Search over share of H replaced by I for LiH (rock salt). Goal: mean nearest-neighbour distance 2.51 Å ± 0.05 Å. Each run uses PET-OMAD-S in UPET. Runs are available only at 0, 25, 50, 75 and 100 %.

The first run, at 50 %, gives 2.64 Å.

Since the value is too high and a single run gives no direction, the next run is at 0 %. Result: 1.98 Å.

The results at 0 % and 50 % enclose the target, so 25 %, which lies between them, is tried next. Result: 2.50 Å.

The result lies within tolerance. Total: three runs.